Using PBEsol calculations in VASP 6.6.1, one crystal at a time, we look among 14 crystals that contain potassium for a formation energy of -3.25 eV/atom, within 0.10 eV/atom. The table below lists, for each candidate, the volume per atom obtained in earlier calculations.

```
candidate     structure  volume per atom (Å³)
RbKPt2O3           R-3m                 30.50
K2H4BrCl5O2          P1                 24.51
KBr           rock salt                 35.21
K2Pd3Se4           Fddd                 24.86
KYF4               R-3m                 15.66
KLi3Tl2I3Br3         Cm                 29.83
KLaHfTiO6         F-43m                 12.64
K2HfMoO6         P4/mmm                 12.94
K2LiTe3            Cmcm                 34.27
K6NbVSe8             R3                 30.87
KHf2BiO6         P4/mmm                 13.57
K2Hg3Sn2S8           C2                 27.52
KBeSb          P6_3/mmc                 27.09
KNbO3              Amm2                 12.83
```

Among crystals that contain potassium, earlier results show that a larger volume per atom mostly goes with a higher formation energy. This trend helps us decide which candidate to try next. For KBr, our first candidate, the result is -1.85 eV/atom. We are above the target and therefore move to a smaller volume per atom. For K2H4BrCl5O2, at 24.51 Å³, we find -1.09 eV/atom. Contrary to our rule of thumb, K2H4BrCl5O2 takes us further from the target. Clearly the volume per atom does not decide everything, and the search goes on. Since the result is too high, we choose KLaHfTiO6, whose volume per atom of 12.64 Å³ is smaller. The calculation gives -3.21 eV/atom. KLaHfTiO6 meets the target with -3.21 eV/atom, after three runs.